Which crystal should we pick? The candidates are 16 crystals that contain barium. The goal is a Debye temperature of 79.22 K, within 10.00 K. We compute the Debye temperature of each candidate separately, with SevenNet-l3i5 in SevenNet.

Each candidate's mean atomic mass is known in advance. The table gives it:

<table>
<tr><th>candidate</th><th>structure</th><th>mean atomic mass (u)</th></tr>
<tr><td>Ba2HfGeO6</td><td>P4/mmm</td><td>62</td></tr>
<tr><td>Ba2SrSn3O9</td><td>P-3m1</td><td>57</td></tr>
<tr><td>BaCaHf2O6</td><td>P4/mmm</td><td>63</td></tr>
<tr><td>BaCuIrAs2</td><td>I-4m2</td><td>109</td></tr>
<tr><td>Ba2ZrRuO6</td><td>Fm-3m</td><td>56</td></tr>
<tr><td>BaS2</td><td>C2/c</td><td>67</td></tr>
<tr><td>BaNaZrTaO6</td><td>F-43m</td><td>53</td></tr>
<tr><td>BaAl4Si3</td><td>P4/mmm</td><td>41</td></tr>
<tr><td>Ba3ZrNb2O9</td><td>P4/mmm</td><td>56</td></tr>
<tr><td>Ba2CuSe3</td><td>P-6</td><td>96</td></tr>
<tr><td>Ba3HfSn2O9</td><td>Cmmm</td><td>65</td></tr>
<tr><td>BaTaNO2</td><td>P4mm</td><td>73</td></tr>
<tr><td>BaTiO3</td><td>cubic perovskite</td><td>47</td></tr>
<tr><td>BaSrCuP2</td><td>Cmc2_1</td><td>70</td></tr>
<tr><td>BaSr5GaBiO2</td><td>P4/mmm</td><td>89</td></tr>
<tr><td>Ba2CeNbO6</td><td>P4/mmm</td><td>60</td></tr>
</table>

We can use a trend seen in crystals that contain barium. Those with a higher mean atomic mass mostly have a lower Debye temperature. The first candidate is Ba3ZrNb2O9. Its Debye temperature comes out at 473.79 K. Since the value exceeds the target, the next candidate should have a higher mean atomic mass. This is Ba2CuSe3, at 96 u, which yields 74.65 K. We have found the crystal we were looking for. The search is over.